The question was at which pressure the mean nearest-neighbour distance of Ti3Nb2N5 (R-3m) reaches 2.1283 Å, to within 0.0010 Å. I've tried to answer it with PET-OMat-S calculations in UPET. The calculations can only be run at 0, 3, 6 and 12 GPa.

To begin with I did a run at 0 GPa and got 2.1443 Å. Because pressure usually brings the atoms closer together, a value that is too high tells you which side of the range to search. I therefore went to 3 GPa and got 2.1362 Å. Fitting a straight line to the last two runs points to about 5.9 GPa. The run at 6 GPa, as close to that as the settings allow, gave 2.1287 Å. That falls within the tolerance, so no further runs were needed.